The question is which pressure gives BaSrZrTiO6 (Pmmm) a lattice parameter a of 4.0915 Å, to within 0.0030 Å. I answered it with rigid-ion Morse calculations in LAMMPS. Runs are only available at 0, 2, 4, 6 and 8 GPa.

Starting at 4 GPa: 4.0990 Å.

So far the result is too high. Because pressure usually shortens the lattice parameters, the setting moves to 8 GPa, which gives 4.0722 Å.

The last two runs, joined by a straight line, put the target near 5.1 GPa. The closest available, 6 GPa, gives 4.0852 Å.

4 GPa and 6 GPa sit next to each other and their results straddle 4.0915 Å, but both fall outside the tolerance. The nearer one is 6 GPa, at 4.0852 Å. A linear estimate between them gives roughly 5.1 GPa.